The density of crystals of space group R3m and the selection of a candidate

Which of 12 crystals of space group R3m has a density of 8.6 g/cm³, within 0.2 g/cm³, is settled here by calculating the candidates one after another with PBE in the unnamed code.

Already known for all candidates, the mean atomic mass is collected in the table below.

```
candidate    mean atomic mass (u)
GaAl3As4                    56.29
SiGe2Pb                     95.14
CdZnS2                      60.48
Na2Nb2Te3O3                 66.26
CrCd2NiPt2                 120.94
SrTa3C6                     70.25
Y2Ni2BiSb                  104.32
CdRuBiP                    113.36
Al2Ga2Sb3As                 79.20
GaIn4As5                    90.36
K3AgH2N2                    31.90
In3B4Sb4As3                 78.54
```

Within crystals of space group R3m, earlier results show that the density is mostly higher where the mean atomic mass is higher. This tendency guides the selection.

1. The first candidate is SiGe2Pb, with a density of 5.8 g/cm³.
2. With the value too low, CdRuBiP follows, having a higher mean atomic mass of 113.36 u. It gives 8.5 g/cm³.

This crystal is therefore the one that was sought.